Using the unnamed code at the LDA level, we search for the isotropic strain that brings the band gap of AlN (wurtzite) to 3.95 eV within 0.04 eV. Runs are available at 0, +0.6, +1.2, +1.8, +2.4 and +3 % and at no intermediate values.

We start at 0 % and obtain 4.42 eV. Starting from the outermost setting produced a result that was too high. This leaves one side of the range, and +1.2 % is tried next, giving 4.10 eV. Next comes +1.8 %, the setting closest to the linear estimate of about +1.76 %. It gives 3.95 eV. Agreement with the target of 3.95 eV is within the tolerance, which concludes the search after three runs.

In order of execution, the calculations discussed above are as follows.

```json
[
  {"strain (%)": 0, "band gap (eV)": 4.42},
  {"strain (%)": 1.2, "band gap (eV)": 4.10},
  {"strain (%)": 1.8, "band gap (eV)": 3.95}
]
```